The question was at which biaxial strain in the (111) plane the minimum direct gap of Si (diamond) would reach 2.49 eV, within 0.01 eV. Calculations with PBE in VASP were used to answer it. No settings other than 0, +0.5, +1 and +1.5 % could be used for the runs.

The first run, at 0 %, gave 2.56 eV. The first run used the extreme setting at one end of the available range, and its value was already too high. Only settings on one side of it could therefore bring the value down, and the next run used +1 %, which gave 2.42 eV. A straight line through the last two runs reached the target at about +0.50 %. The nearest available setting was +0.5 %, which gave 2.49 eV. Since the value was within the tolerance, the search concluded, having required three runs in all.